Determination of the biaxial strain in the (0001) plane at which AlCuO2 (P6_3/mmc) attains a specified maximum zone-centre phonon frequency without LO shift

At which biaxial strain in the (0001) plane does the maximum zone-centre phonon frequency without LO shift of AlCuO2 (P6_3/mmc) come to 834 cm⁻¹, to within 3 cm⁻¹? This is answered here by PBE calculations using the unnamed plane-wave code. No settings other than -3.6, -2.4, -1.2 and 0 % are available for runs.

The first run, at 0 %, gives 813 cm⁻¹. At the outermost setting used in the first run, the value came out too low, which leaves only the settings on one side. Of these, -2.4 % is taken next and gives 843 cm⁻¹. On a straight line through the last two results the target lies near -1.7 %. This is approximated by -1.2 %, which gives 827 cm⁻¹. The search ends without a suitable setting. The neighbouring settings -2.4 % and -1.2 % give results on either side of the target, 834 cm⁻¹, and both lie outside the tolerance. The nearest result, 827 cm⁻¹, belongs to -1.2 %. Linear interpolation places the target at about -1.7 %.